Among 8 crystals of space group Pmm2, I want the one whose volume per atom comes to 24.35 Å³ within 0.60 Å³. The volume per atom is calculated with PBEsol in CP2K, candidate by candidate. The candidates with their known mean atomic mass:

| candidate | mean atomic mass (u) |
|---|---|
| Ru2AsSe | 89.0 |
| HgPbTeSe | 153.6 |
| ZrTiGe2O6 | 38.0 |
| VWN2 | 65.7 |
| Ru2AsTe | 101.2 |
| ZrHf2TaO8 | 63.1 |
| BaZr2PbO6 | 62.3 |
| Ru2AsS | 77.3 |

For crystals of space group Pmm2, earlier results suggest that the volume per atom is mostly larger where the mean atomic mass is higher. I pick candidates on that basis.

The first crystal I calculate is VWN2, with a volume per atom of 9.24 Å³. Below target, so I go to Ru2AsTe, with a higher mean atomic mass of 101.2 u, and get 18.13 Å³. Too low, so next a crystal with a higher mean atomic mass: HgPbTeSe, at 153.6 u. It gives 37.70 Å³. No match found. I made three runs in total. The data so far and the search rule suggest the crystal should have a mean atomic mass from 101.2 u to 153.6 u, but every candidate left untried falls outside that range. The closest was Ru2AsTe (18.13 Å³).